We are given 12 crystals that contain strontium and need one with a mean nearest-neighbour distance of 2.0948 Å, to within 0.0400 Å. Candidates are calculated one by one using PBEsol in CP2K 2026.2. The mean atomic mass of each candidate is already known and listed below.

```
candidate    structure  mean atomic mass (u)
SrZrHfPbO6         R3m                    66
Sr2TaGaO6         I4/m                    52
SrBPF10          P-62m                    25
Sr2PdO3           Immm                    55
Sr3Mn2O8          R-3m                    39
Cs2Sr2BrCl5     I4/mmm                    70
SrAlGeH           P3m1                    47
BaSrMoO4          I4mm                    55
SrMgF4          P4/mmm                    31
BaSrO2            R-3m                    64
SrSi              Cmcm                    58
SrTa2O6          P-31m                    61
```

Earlier results for crystals that contain strontium show that those with a higher mean atomic mass mostly have a larger mean nearest-neighbour distance. This guides the choice of the next candidate.

A first calculation on BaSrMoO4 returns 2.1855 Å.

To bring the value down, Sr2TaGaO6 is calculated (mean atomic mass 52 u, lower): 2.1063 Å.

The search ends with Sr2TaGaO6 at 2.1063 Å, after two runs.